## Selecting from crystals of space group I4/mmm that contain bromine by elastic constant C11

Among 12 crystals of space group I4/mmm that contain bromine, one with an elastic constant C11 of 40.5 GPa, within 1.0 GPa, is sought. Candidates are calculated one at a time with PET-MAD-S 1.6 in UPET.

Known values of formation energy from earlier calculations:

```
candidate    formation energy (eV/atom)
ZnCd2Br4F2                      -1.4234
Li4AgBr5                        -1.5791
Na4LiBr5                        -1.8807
K3Na2Br5                        -1.9848
Cu3Br4F2                        -0.8462
Cd3Br4F2                        -1.4422
Zn3Br4F2                        -1.4382
Li3AuBr4                        -1.3531
Ca3Br4F2                        -2.8266
K2Na3Br5                        -1.9533
Zn2CdBr4F2                      -1.4560
Na4MgTe2Br2                     -1.3327
```

In earlier results for crystals of space group I4/mmm that contain bromine, formation energy and elastic constant C11 mostly rise together, a higher formation energy coming with a higher elastic constant C11. The next candidate is chosen accordingly.

Calculated first, Na4MgTe2Br2 gives 57.7 GPa.

The value is too high, so K3Na2Br5 is tried next for its lower formation energy of -1.9848 eV/atom. It gives 30.6 GPa.

A linear estimate from the last two results points to a formation energy of about -1.7466 eV/atom. The nearest remaining candidate is Na4LiBr5, at -1.8807 eV/atom, which gives 40.0 GPa.

This crystal is the one looked for, found after three runs.